Among 12 crystals with the antifluorite structure, a crystal with a band gap of 1.34 eV, within 0.10 eV, is sought. Candidates are calculated one after the other with PBE0 in VASP. Prior to these calculations, all structures were relaxed with PBEsol. The mean atomic mass of each candidate is already known and is listed below.

| candidate | mean atomic mass (u) |
|---|---|
| K2S | 36.8 |
| Rb2Te | 99.5 |
| Li2Se | 31.0 |
| Li2S | 15.3 |
| K2Te | 68.6 |
| K2O | 31.4 |
| Mg2Si | 25.6 |
| Li2Te | 47.2 |
| Sr2Si | 67.8 |
| Na2S | 26.0 |
| Na2Te | 57.9 |
| Li2O | 10.0 |

For crystals with the antifluorite structure, it is known from earlier results that a higher mean atomic mass mostly goes with a smaller band gap. Candidates are chosen with this in mind.

1. A first calculation was made for K2O, giving 3.90 eV.
2. That is too high, so the next candidate should have a higher mean atomic mass: Sr2Si, with a mean atomic mass of 67.8 u. It gives 1.34 eV.

With 1.34 eV, Sr2Si meets the target. In total, two runs were made.